This search covers 12 crystals of space group Pmmm and looks for a maximum atomic spin moment of 3.69 μB within 0.09 μB, using PBE as implemented in VASP for one candidate after another.

Before starting, it helps to have the mean nearest-neighbour distance of each candidate at hand. These values come from earlier calculations:

| candidate | mean nearest-neighbour distance (Å) |
|---|---|
| MnCoPd2 | 2.673 |
| Fe3Mo3Ge2 | 2.618 |
| FeNiPt2 | 2.664 |
| Ga2Co3Ag3 | 2.596 |
| HfTiWMoO8 | 2.018 |
| TiCrCN | 2.088 |
| HfTi2TaO8 | 2.014 |
| MnNiPdPt | 2.675 |
| Fe2Co3Ni3 | 2.486 |
| Mn2CoNi | 2.492 |
| MnFe2Ni7Ru2 | 2.515 |
| TiNbV2O8 | 1.973 |

Among crystals of space group Pmmm, a larger mean nearest-neighbour distance mostly goes with a larger maximum atomic spin moment, according to earlier results. This tells us where to look first. First up is MnFe2Ni7Ru2, with a result of 2.77 μB. That is too low, so next we take a crystal with a larger mean nearest-neighbour distance: MnNiPdPt, whose mean nearest-neighbour distance is 2.675 Å. It gives 3.65 μB. That is close enough to 3.69 μB, and this crystal is the one we were after.